## The pressure needed for a given lattice parameter a of SiPbP2 (P3m1)

At which pressure does the lattice parameter a of SiPbP2 (P3m1) reach 3.66 Å, within 0.01 Å? Calculations with LDA in VASP 6.6.1 answer the question. Calculations are available only at 0, 2, 4 and 8 GPa.

The search begins at 0 GPa, which gives 3.70 Å. So far the value is too high. It is known that pressure usually shortens the lattice parameters, and this points to 2 GPa as the next setting. The calculation there gives 3.66 Å. That is close enough to the target of 3.66 Å, and the search stops here.